Screening crystals of two elements for a target transverse speed of sound

Which of the 14 crystals of two elements reaches a transverse speed of sound of 4.795 km/s, within 0.100 km/s? To answer this, PBEsol calculations in SIESTA 5.4.2 are run for one candidate at a time. For each candidate, the volume per atom is already known from earlier calculations:

```
candidate           volume per atom (Å³)
AlN (zinc blende)                 10.547
Cu3Ge (Cu3Au type)                12.373
ScS (rock salt)                   17.110
TiO2 (Pa-3)                        9.519
LiAg7 (Fm-3m)                     16.438
Na3P (P6_3/mmc)                   23.192
ZrRu (CsCl type)                  16.943
Ge3Sn (P-4m2)                     26.323
NaIn3 (Cu3Au type)                25.088
ReW3 (Immm)                       15.482
ScS (NiAs type)                   17.431
Ag2I3 (R-3c)                      30.991
SiSn (zinc blende)                27.297
WN (WC type)                      10.138
```

The choice draws on earlier results for crystals of two elements: those with a larger volume per atom mostly show a lower transverse speed of sound. The first candidate is ZrRu, with a transverse speed of sound of 3.054 km/s. With the result too low, TiO2 is chosen for its smaller volume per atom of 9.519 Å³. It yields 4.775 km/s. Here the search stops, since this crystal meets the target within the tolerance.